## On the choice of biaxial strain in the (0001) plane for a given Fermi velocity of In2AsN (P3m1)

The aim is to find the biaxial strain in the (0001) plane at which the Fermi velocity of In2AsN (P3m1) reaches 3.679 ×10⁵ m/s, within 0.005 ×10⁵ m/s. This is determined by a series of PBEsol calculations in Quantum ESPRESSO 7.5. Within this study, a crystal can be evaluated at -1, -0.5, 0, +0.5 and +1 % only.

At -1 %, the initial calculation yields 3.583 ×10⁵ m/s. The first run used the extreme setting, and the value it gave is too low. Only settings on one side of the range remain, so -0.5 % is tried next. It gives 3.586 ×10⁵ m/s. The last step moved in the right direction but not far enough. The next run is therefore made further on, at +0.5 %, and gives 3.634 ×10⁵ m/s. A straight line through the last two results reaches the target at about +1.44 %. The nearest available setting, +1 %, gives 3.678 ×10⁵ m/s. This value satisfies the tolerance, and the search therefore ends.